A hunt through crystals of space group Cm for a given effective electron mass

The search covers 9 crystals of space group Cm. The goal is an effective electron mass of 0.322 mₑ, within 0.050 mₑ. One by one, candidates get a WC calculation in SIESTA 5.4.2. The band gap of every candidate is already known from earlier calculations. Here they are.

```
candidate    band gap (eV)
La2SiGeO7             4.20
Sc2SiGeO7             4.48
Mg7Te5SeS             2.14
TaNbAl2O8             3.54
Al2Ga3Sb3P2           0.38
Mg3Pb3Se2S4           1.02
Mg3Zn3Cd2O8           0.62
In2SiGeO7             2.29
Y2SiGeO7              4.34
```

The choice follows a trend seen in earlier results for crystals of space group Cm. In these crystals, the effective electron mass mostly rises with the band gap. A larger band gap usually means a larger effective electron mass. The search begins with TaNbAl2O8. The calculation gives 1.429 mₑ. To bring the value down, we need a smaller band gap. Mg3Pb3Se2S4 has 1.02 eV and gives 0.304 mₑ. This crystal is the one that was sought, and the search stops.